Here the goal is a minimum direct gap of 3.0 eV, to within 0.1 eV, and the candidates are 11 crystals that contain germanium. Using PBE in VASP, we calculate them one at a time. The atomic positions and cell shapes come from an earlier relaxation with PBEsol.

What we already know is the mean atomic mass of each crystal:

```
candidate  structure  mean atomic mass (u)
GeSnO4       P-42_1m                 42.56
Ru4SiGe3          R3                 81.28
KLiGe2          Imm2                 47.82
Hf3Ge3N8          R3                 61.82
Si4Ge            R3m                 36.99
CsLiGe2         Imm2                 71.28
SiGe9          I-4m2                 68.18
Al4GeO8         C2/m                 23.73
GeO2          P6_422                 34.88
SiGe5          I-4m2                 65.21
Ge4SnTe5          Cm                104.72
```

The choice is guided by a pattern seen earlier in crystals that contain germanium. Those whose mean atomic mass is higher mostly have a smaller minimum direct gap.

First up is GeSnO4, and its minimum direct gap is 1.0 eV. The value lies below the target. A crystal with a lower mean atomic mass should help, so Al4GeO8 (23.73 u) is next, giving 3.9 eV. A linear estimate from the last two results points to a mean atomic mass near 29.57 u. Of those still untested, GeO2 is closest at 34.88 u, and it comes out at 3.0 eV. The answer is GeO2, at 3.0 eV, found in three runs.